This search aims to find the biaxial strain in the (0001) plane at which NiB (NiAs type) attains a minimum optical phonon frequency of 193.64 cm⁻¹, to within 0.90 cm⁻¹, using PBEsol calculations in VASP 6.6.1. Only the settings 0, +1, +2 and +3 % were available for the calculations, and any answer must be drawn from them.

The first run, at +1 %, gives 203.49 cm⁻¹. The value is too high. Because one run cannot indicate the direction, a second one at +2 % is needed, and it gives 197.83 cm⁻¹. A linear estimate from the last two runs points to about +2.7 %, so we run at +3 %, the closest available setting, and obtain 193.28 cm⁻¹. The result falls within the tolerance, which ends the search after three runs.